Using PBEsol in VASP, we work through 12 crystals that contain silicon, one at a time, in search of an effective hole mass of 1.68 mₑ within 0.09 mₑ.

The following table shows the minimum direct gap of each candidate, taken from earlier calculations.

| candidate | structure | minimum direct gap (eV) |
|---|---|---|
| ZrSi3C4 | Amm2 | 1.530 |
| Si3SnO8 | Immm | 3.522 |
| Sc2Si2O7 | Fd-3m | 3.869 |
| SiPbS4 | I-4 | 0.994 |
| Zn2SiSnP4 | I-4 | 1.404 |
| Si4SnC5 | Imm2 | 0.918 |
| TiSi4GeN8 | Pm | 2.210 |
| LuYSi2O7 | C2/c | 4.704 |
| MgSiP2 | Pna2_1 | 1.800 |
| Na2HgSiTeSe3 | Cm | 0.905 |
| Zr2SiGeO8 | Pmmm | 1.383 |
| LuYSi2O7 | C2/m | 4.700 |

Earlier results establish a rule that holds for crystals that contain silicon: the minimum direct gap and the effective hole mass mostly rise together. This rule steers the search. For the first candidate, LuYSi2O7 (C2/m), the calculation yields 2.68 mₑ. Since the result is too high, the next candidate has a smaller minimum direct gap. We choose Si3SnO8 (3.522 eV) and obtain 1.32 mₑ. A linear estimate from the last two results places the target near a minimum direct gap of 3.834 eV. The nearest remaining candidate is Sc2Si2O7 (3.869 eV), which yields 1.37 mₑ. After three runs, the search ends without a match. The results so far and the rule that guides the search place the wanted crystal at a minimum direct gap between 3.869 eV and 4.700 eV, yet none of the untried candidates falls in this range. The closest result is that of Sc2Si2O7, at 1.37 mₑ.